The task is to find the share of N replaced by P that brings the lattice parameter a of BN (P6_3/mmc) to 3.105 Å. A deviation of up to 0.030 Å is accepted. We use rev-vdW-DF2 in VASP. We can compute results at 0, 33.3, 66.7, 83.3 and 100 %, and at no other setting.

The first run, at 33.3 %, gives 2.752 Å. This lies below the target. To learn which way to go, a second run follows at 0 %. It yields 2.511 Å.

A straight line through the last two runs reaches the target at about 82 %. The nearest available setting is 83.3 %. It gives 3.103 Å. This is within the tolerance, and the search ends.

The following table gives every run, in the order of calculation.

<table>
<tr><th>share replaced (%)</th><th>a (Å)</th></tr>
<tr><td>33.3</td><td>2.752</td></tr>
<tr><td>0</td><td>2.511</td></tr>
<tr><td>83.3</td><td>3.103</td></tr>
</table>